# Finding the pressure that gives InSb (zinc blende) a target lattice thermal conductivity at 300 K

This work finds, by PET-OMAD-S+D3(BJ) calculations with UPET, the pressure for which the lattice thermal conductivity at 300 K of InSb (zinc blende) equals 8.4 W/(m K) to within 0.3 W/(m K). Within this study, simulations are restricted to 0, 1, 2 and 3 GPa.

At 0 GPa, the initial calculation yields 13.7 W/(m K).
An initial calculation at the limit of the range gave a value above the target. Only settings in one direction are therefore left, and 2 GPa follows with 11.2 W/(m K).
Since the previous step did not go far enough, 3 GPa is tried and returns 8.6 W/(m K).
Agreement with the target of 8.4 W/(m K) is within the tolerance, which concludes the search after three runs.